Finding a target maximum zone-centre phonon frequency without LO shift among crystals that contain gallium

We look for a crystal with a maximum zone-centre phonon frequency without LO shift of 631.09 cm⁻¹ within 20.00 cm⁻¹ among 12 crystals that contain gallium. Each candidate gets its own PET-OMat-S calculation in UPET 0.3.1.

Each candidate comes with a known mean atomic mass, listed below.

| candidate | structure | mean atomic mass (u) |
|---|---|---|
| Al4GaInN6 | P3m1 | 31.4 |
| MnGaPt2 | Heusler | 128.7 |
| YGaN2 | P-4m2 | 46.7 |
| MgCr4Ga | P4/nmm | 50.3 |
| Ga4SbAs2P3 | R3m | 64.3 |
| LaZrGa2Pb2 | Amm2 | 130.7 |
| Ga5C3N | P6_3mc | 44.3 |
| Ga2CS | P3m1 | 45.9 |
| Ga5InSb3P3 | Cm | 76.8 |
| Ga2O3 | R-3c | 37.5 |
| AlGaAg | R-3m | 68.2 |
| Lu5Y2GaN8 | P4/mmm | 77.2 |

We let earlier results guide the choice: for crystals that contain gallium, the maximum zone-centre phonon frequency without LO shift is mostly lower where the mean atomic mass is higher.

The search begins with Ga2CS and obtains 590.49 cm⁻¹. That is too low, so we take a crystal with a lower mean atomic mass: Ga2O3, with 37.5 u. It gives 643.48 cm⁻¹. With this the target 631.09 cm⁻¹ is reached, and this crystal is our answer. The search uses two runs.